For Si4SnC5 (R3m), we seek the biaxial strain in the (11-20) plane giving a volume per atom of 12.096 Å³, with a tolerance of 0.030 Å³, from GFN1-xTB calculations carried out in tblite. Calculations are available only at 0, +1.2, +2.4 and +3.6 %.

A first run at 0 % returns 11.650 Å³.

The value so far is too low. Since stretching a crystal usually gives it more volume, the next run used +2.4 %, which gave 12.079 Å³. This result lies within the tolerance, which ends the search after two runs.